Here we search for the strain along [111] under uniaxial stress that gives Na3PS4 (I-43m) a minimum direct gap of 2.021 eV, within 0.008 eV. Each run is a calculation with optB88-vdW in CP2K. For this question, the runs are limited to 0, +1.5, +3 and +4.5 %. Other settings cannot be computed here.

The calculation at 0 % comes first and gives 2.077 eV. Here is what we know so far: the first run used the end of the range, and its value is too high. The remaining settings all lie on one side of it. Trying +1.5 % next, we get 2.042 eV. The linear estimate from the last two runs is about +2.4 %. The closest setting we can use is +3 %, which gives 2.002 eV. Neither +1.5 % nor +3 % gets within the tolerance, even though the target of 2.021 eV lies between their results and no setting lies between them. We take +3 % as the closest, with 2.002 eV. For a rough idea, a straight line between the two results meets the target at about +2.3 %.